Selecting from crystals of space group P2_1 by mean nearest-neighbour distance

Among 8 crystals of space group P2_1, we look for a mean nearest-neighbour distance of 2.3557 Å, give or take 0.0300 Å. The candidates are calculated one after another using PBEsol in VASP. The candidates and their mean atomic mass, which is known in advance, are as follows.

```
candidate,mean atomic mass (u)
Ge2PN3,36.4
Zn3MoN4,43.5
Na3AsSe2S2,45.7
CsPH2O4,28.7
SiC,20.0
Ru2SiGe,75.7
Si2PN3,21.5
Sn2PN3,51.7
```

We let earlier results for crystals of space group P2_1 guide the choice. In those, the ones with a higher mean atomic mass mostly have a larger mean nearest-neighbour distance. Our first calculation is for CsPH2O4, and it gives a mean nearest-neighbour distance of 1.4596 Å. With the result below the target, the next choice is Ru2SiGe, which has a higher mean atomic mass of 75.7 u. Its result is 2.4120 Å. We need to come down, so we try a lower mean atomic mass: Sn2PN3 at 51.7 u, which gives 1.7717 Å. This search ends without a hit. The guiding rule, together with the three runs made, suggests a mean atomic mass somewhere from 51.7 u to 75.7 u, yet every candidate left to try sits outside that range. The nearest value came from Ru2SiGe, at 2.4120 Å.